The question for ScInCdO4 (R3m) is at which pressure its electronic permittivity reaches 4.95, within 0.01. I am answering it with PBEsol calculations in VASP. I can only run calculations at the following settings: 2.5, 5, 7.5 and 10 GPa.

I started at 10 GPa, which gives 4.84. First run: extreme setting, value too low. Remaining settings lie on one side. Run at 7.5 GPa gives 4.87.

From a straight line through the two most recent points, the target should be near 0.8 GPa. Running at 2.5 GPa, the closest available setting, gives 4.95. This is within the tolerance, so I stopped the search after three runs.